Using PBEsol in the unnamed code, we search for the strain along [0001] under uniaxial stress that gives CuPt (R-3m) a volume per atom of 13.51 Å³, within a tolerance of 0.02 Å³. In this set of calculations, runs are possible at 0, +1.5, +3 and +4.5 % and nowhere in between.

The first run, at 0 %, gives 13.40 Å³.

We are too low at the moment. Recall that stretching a crystal usually gives it more volume. Following that, we try +1.5 % next, which gives 13.50 Å³.

That is within the tolerance, so the search ends here after two runs.